**Biaxial strain in the (001) plane needed for the target density of HfTiSi2 (Pmc2_1)**

Using CHGNet 0.3.0 in the chgnet package, we search for the biaxial strain in the (001) plane at which the density of HfTiSi2 (Pmc2_1) equals 7.22 g/cm³ within 0.01 g/cm³. At present, runs can be done only at -1.5, -0.75, 0, +0.75 and +1.5 %.

We start at 0 % and obtain 7.26 g/cm³.
The value so far is too high. Since stretching a crystal usually lowers its density, the next run used +1.5 %, which gave 7.20 g/cm³.
By a straight line through the last two points, the target lies near +1.00 %. At +0.75 %, the closest available, the result is 7.23 g/cm³.
The target, 7.22 g/cm³, is met within tolerance. Search complete.

Summary of all runs so far, in the order they were made:

\begin{tabular}{lr}
\hline
strain (\%) & density (g/cm³) \\
\hline
0 & 7.26 \\
1.5 & 7.20 \\
0.75 & 7.23 \\
\hline
\end{tabular}